A target change in volume per atom among gold-doped crystals

The aim is to find, among 10 gold-doped crystals, one with a change in volume per atom of 0.7 %, within a tolerance of 0.1 %. The calculations use EAM in LAMMPS 22 Jul 2025 and are done one candidate at a time.

Earlier calculations provide the distance to the site's neighbours for all candidates. They are collected here.

```json
[
  {"candidate": "NiPt", "crystal structure": "P4/mmm", "defect": "Au-doped, cell of 32 atoms", "mean distance to neighbours (Å)": 2.637},
  {"candidate": "Ni", "crystal structure": "fcc", "defect": "Au-doped, cell of 27 atoms", "mean distance to neighbours (Å)": 2.537},
  {"candidate": "AlPt3", "crystal structure": "Cu3Au type", "defect": "Au-doped, cell of 32 atoms", "mean distance to neighbours (Å)": 2.787},
  {"candidate": "NiCu6Pt", "crystal structure": "P4/mmm", "defect": "Au-doped, cell of 32 atoms", "mean distance to neighbours (Å)": 2.586},
  {"candidate": "Co", "crystal structure": "fcc", "defect": "Au-doped, cell of 27 atoms", "mean distance to neighbours (Å)": 2.559},
  {"candidate": "FeNi6Pt", "crystal structure": "Fm-3m", "defect": "Au-doped, cell of 32 atoms", "mean distance to neighbours (Å)": 2.531},
  {"candidate": "Cu3Pd", "crystal structure": "Cu3Au type", "defect": "Au-doped, cell of 32 atoms", "mean distance to neighbours (Å)": 2.626},
  {"candidate": "Pt", "crystal structure": "hcp", "defect": "Au-doped, cell of 36 atoms", "mean distance to neighbours (Å)": 2.800},
  {"candidate": "Ta", "crystal structure": "bcc", "defect": "Au-doped, cell of 32 atoms", "mean distance to neighbours (Å)": 2.891},
  {"candidate": "Ag", "crystal structure": "hcp", "defect": "Au-doped, cell of 36 atoms", "mean distance to neighbours (Å)": 2.883}
]
```

For gold-doped crystals, earlier results suggest that a larger distance to the site's neighbours usually comes with a smaller change in volume per atom, and the search follows this.

First we calculate Au-doped Ag, which gives -0.1 %. Too low. Moving to a smaller distance to the site's neighbours, the search takes Au-doped Pt, at 2.800 Å, which returns 0.3 %. Since the value falls short of the target, Au-doped AlPt3 was taken next because of its smaller distance to the site's neighbours of 2.787 Å. The result is 0.4 %. The value lies below the target. The next candidate, Au-doped NiPt, has a smaller distance to the site's neighbours of 2.637 Å and yields 0.6 %. This crystal is the one the search was for. It took four runs to find it.